At which biaxial strain in the (11-20) plane does Sc2Zn2O5 (P6_3/mmc) have a volume per atom of 12.39 Å³, within 0.01 Å³? Calculations with MACE-MPA-0 in MACE 0.3.16 provide the answer. Runs exist for -2.25, -1.5, -0.75 and 0 % and for no other settings, so the question has to be answered on this grid.

The search begins at 0 %, where the value is 12.58 Å³. Our current result is too high. We know from physics that stretching a crystal usually gives it more volume. This points to -0.75 % as the next setting, and the calculation gives 12.48 Å³.

A linear estimate based on the last two runs places the target at roughly -1.43 %. At -1.5 %, the closest setting we can use, the result is 12.39 Å³. The result therefore meets the target of 12.39 Å³ within the tolerance, and we end the search.